## Finding the thickness of a film with (0001) faces that gives ZnSnO3 (R-3) a chosen electron affinity

The question here is at which thickness of a film with (0001) faces the electron affinity of ZnSnO3 (R-3) reaches 5.31 eV, within 0.05 eV. I answered it with PBE calculations in VASP 6.6.1. The set of possible settings is 4.8, 9.5, 14.3 and 19.1 Å, and no others can be run.

The first run, at 4.8 Å, gives 4.36 eV. The first result, taken at the outermost setting, was under the target. The search can only move one way from there, so 9.5 Å followed, giving 4.95 eV. The result is closer to the target, but not close enough. I continued in the same direction to 14.3 Å. There the result is 5.18 eV. The last step went the right way but not far enough. The next run is therefore at 19.1 Å, further on. It gives 5.31 eV. This result is within the tolerance of the target. The search ends here.